We have 15 crystals of space group P3m1. We want one whose transverse speed of sound is 5.74 km/s, give or take 0.10 km/s. Candidates are calculated one by one with LDA in VASP. The mean atomic mass is already known for every candidate. It is listed below.

| candidate | mean atomic mass (u) |
|---|---|
| B6Sb5P | 59 |
| ZnCdO2 | 52 |
| Al5Ni2Cu2Pt | 57 |
| Ni2PdPtSi2 | 79 |
| LaLuO3 | 72 |
| LuInN2 | 79 |
| HfSiC2 | 58 |
| B3SbAsP | 43 |
| MgZnSe2 | 62 |
| Si7PbC8 | 31 |
| CdHgTeSe | 130 |
| Mg3TeS2 | 44 |
| ScInN2 | 47 |
| Al3SbAsP | 51 |
| Ga3SbAsP | 73 |

We use a rule from earlier results for crystals of space group P3m1. A higher mean atomic mass usually comes with a lower transverse speed of sound. This guides the choice.

1. Start with ScInN2. The calculated transverse speed of sound is 2.96 km/s.
2. This is below the target. Next comes Si7PbC8, whose mean atomic mass is lower: 31 u. It gives 5.80 km/s.

The search ends here. This crystal is the one.